Matching a wanted formation energy among crystals of four elements

Which of 15 crystals of four elements has a formation energy of -3.0832 eV/atom, within 0.1000 eV/atom? We calculate the formation energy of one candidate at a time with SevenNet-0+D3(BJ) in SevenNet. The table below shows the volume per atom of every candidate, taken from earlier calculations.

| candidate | structure | volume per atom (Å³) |
|---|---|---|
| ScSb3Te5Se | Cm | 28.617 |
| Al6Sb3AsP2 | P31m | 24.584 |
| NbSbN2Cl2 | R3m | 17.882 |
| LaLuAl2O6 | Pm | 12.062 |
| ZrHfTi2Se8 | Cmm2 | 24.111 |
| Sr4ZrTi3O12 | Im-3m | 12.646 |
| ZnGa2SiAs4 | I-42m | 22.255 |
| HfTi2SiO8 | Immm | 10.301 |
| TiP2O6F2 | P-3m1 | 13.112 |
| ZnCdHgTe3 | P3m1 | 32.488 |
| CaCdH4O4 | P2/m | 10.317 |
| Mg3ZnCd2Se6 | P1 | 26.270 |
| Sr4Zr3SnO12 | P4/m | 13.968 |
| Li6LaYSb4 | P2/m | 21.128 |
| BiSbTeSe2 | C2/m | 28.937 |

The search draws on a trend in earlier results for crystals of four elements. Those with a larger volume per atom mostly show a higher formation energy.

First up is Li6LaYSb4, yielding -0.8979 eV/atom. Too high. We turn to HfTi2SiO8, whose volume per atom is smaller at 10.301 Å³, and obtain -3.0807 eV/atom. The result meets the target of -3.0832 eV/atom, so this crystal is the answer.